Among 9 carbon-doped crystals, a gap between filled and empty levels of 1.31 eV (tolerance 0.05 eV) is sought. Each candidate is calculated in turn with r2SCAN using the unnamed plane-wave code. The table lists the change in volume per atom of every candidate, taken from earlier calculations.

| candidate | crystal structure | defect | change in volume (%) |
|---|---|---|---|
| GaInN2 | Cm | C-doped, cell of 36 atoms | 0.58 |
| Al2Ga3InN6 | Cm | C-doped, cell of 36 atoms | 0.94 |
| Ga2AsP | Pmn2_1 | C-doped, cell of 32 atoms | −3.10 |
| SrTiO3 | I4/mcm | C-doped, cell of 40 atoms | 1.76 |
| ZnS | wurtzite | C-doped, cell of 48 atoms | −1.37 |
| ScN | P6_3/mmc | C-doped, cell of 32 atoms | 0.82 |
| Ca2SnO4 | Pbam | C-doped, cell of 56 atoms | 1.07 |
| ScAlGa4N6 | Cm | C-doped, cell of 36 atoms | 0.76 |
| In6As5P | P3m1 | C-doped, cell of 48 atoms | −2.26 |

Among carbon-doped crystals, a larger change in volume per atom mostly goes with a larger gap between filled and empty levels, according to earlier results. The search uses this.

1. Run 1 is C-doped ZnS. Its gap between filled and empty levels is 0.73 eV.
2. This is too low, so the next candidate has a larger change in volume per atom: C-doped GaInN2, with 0.58 %. It gives 0.40 eV.
3. Contrary to the rule of thumb, C-doped GaInN2 is further from the target than the previous candidate. The change in volume per atom is not the only factor. To bring the value up, C-doped SrTiO3 is taken next, with a larger change in volume per atom of 1.76 %. It gives 1.29 eV.

This crystal meets the criterion, so no further candidates are checked.